Among 11 crystals of three elements, we look for one with a formation energy of −0.250 eV/atom, within 0.040 eV/atom, calculating the formation energy with PBEsol in the unnamed plane-wave code for one candidate at a time. The mean nearest-neighbour distance of each candidate is known from earlier calculations and is listed below.

| candidate | mean nearest-neighbour distance (Å) |
|---|---|
| BeCu3O4 (P-43m) | 1.744 |
| In2SeS (Pmn2_1) | 2.568 |
| RuWSi (P-62m) | 2.430 |
| YTaO4 (Cmc2_1) | 1.994 |
| TaAl2Ru (I-4m2) | 2.755 |
| NbVN2 (P-62m) | 2.126 |
| Co2SiGe (P4/mmm) | 2.442 |
| NbMoN (P3m1) | 2.111 |
| In4Ni7Au (P2/m) | 2.562 |
| Sc2GaCu (P4/mmm) | 2.830 |
| Nb3Al3C5 (P6_3/mmc) | 2.083 |

In earlier results for crystals of three elements, candidates with a larger mean nearest-neighbour distance mostly also had a higher formation energy, so we let the mean nearest-neighbour distance steer the search.

For NbVN2, the first candidate, we obtain −1.298 eV/atom. This is too low, so we turn to a crystal with a larger mean nearest-neighbour distance: In4Ni7Au, whose mean nearest-neighbour distance is 2.562 Å. It gives −0.095 eV/atom. Since the value is too high, the next candidate should have a smaller mean nearest-neighbour distance. We chose Co2SiGe, with 2.442 Å, and found −0.276 eV/atom. This meets the target of −0.250 eV/atom within the tolerance, so the search ends with this crystal.